## Finding a crystal with a required transverse speed of sound among crystals of space group C222

Here we search 8 crystals of space group C222 for one with a transverse speed of sound of 4.8 km/s, accepting a deviation of 0.1 km/s. The calculations, made one candidate at a time, use PET-OMat-S in UPET.

Before we begin, it is helpful to see the volume per atom of each candidate. The values in the table come from earlier calculations.

```
candidate,volume per atom (Å³)
CoNiSn8,23.116
NiAgSn8,25.106
NbMo2Si6,13.919
NiCuSn8,24.145
NiAuSn8,24.984
Ta2NbGe6,16.462
Hf8C5N,14.103
ZrTiNb2Si8,15.057
```

Earlier results for crystals of space group C222 show that those with a larger volume per atom mostly have a lower transverse speed of sound. We use this trend to guide our choice. A first calculation is made for NiAuSn8. The result is 1.4 km/s. This is too low, so we next choose a crystal with a smaller volume per atom: NbMo2Si6, whose volume per atom is 13.919 Å³. It gives 4.8 km/s. This crystal therefore meets the target of 4.8 km/s, and the search is complete. It took two runs.